Tuning the minimum direct gap of AlBN2 (P-6m2) by pressure

For AlBN2 (P-6m2), we search for the pressure that gives a minimum direct gap of 2.79 eV within 0.01 eV. The runs use r2SCAN+D3(BJ) in GPAW. Calculations are available only at 0, 1, 2 and 4 GPa.

The first run, at 0 GPa, gives 2.95 eV. The search began at an end of the available settings. That result exceeds the target. The next candidate is 2 GPa, on the only side left. It yields 2.79 eV. The tolerance is met, and the search ends here.